## Screening of crystals that contain selenium for a prescribed mean nearest-neighbour distance

From 13 crystals that contain selenium, a crystal with a mean nearest-neighbour distance of 2.522 Å, within 0.020 Å, is to be found. Candidates are calculated singly with PET-OMAD-S in UPET. Known values of the mean atomic mass for all candidates are as follows.

| candidate | structure | mean atomic mass (u) |
|---|---|---|
| Zn4TeSe2S | Cm | 72.39 |
| CaPbSe2 | P4/mmm | 101.31 |
| WSnTeSe3 | C2/m | 111.18 |
| Cd2Pb6Se5S3 | Pm | 122.44 |
| MgCd4Te3Se2 | Imm2 | 101.47 |
| Ga2In2Te3Se | Fmm2 | 103.86 |
| TiSe2 | P4_2/nmc | 68.60 |
| Sn3TeSe2 | P2/m | 106.95 |
| MgGeSe3 | R3c | 66.77 |
| TiNbPb2Se6 | P-3m1 | 102.90 |
| CdSnTeSe | P3m1 | 109.42 |
| Mg3Cd2Se2S3 | R3m | 55.19 |
| Zn4HgTe2SeS2 | R3m | 86.04 |

Earlier results for crystals that contain selenium show that those with a higher mean atomic mass mostly have a larger mean nearest-neighbour distance. This is used to guide the choice of candidates.

The first candidate is CaPbSe2, with a mean nearest-neighbour distance of 3.002 Å.

Since the value is too high, Mg3Cd2Se2S3 is calculated next for its lower mean atomic mass of 55.19 u. The result is 2.482 Å.

A linear estimate from the last two results places the target near a mean atomic mass of 58.74 u. The closest remaining candidate, MgGeSe3 at 66.77 u, yields 2.488 Å.

Too low. A higher mean atomic mass is chosen next, that of TiSe2 (68.60 u), which yields 2.532 Å.

TiSe2 meets the target of 2.522 Å with 2.532 Å, after four runs.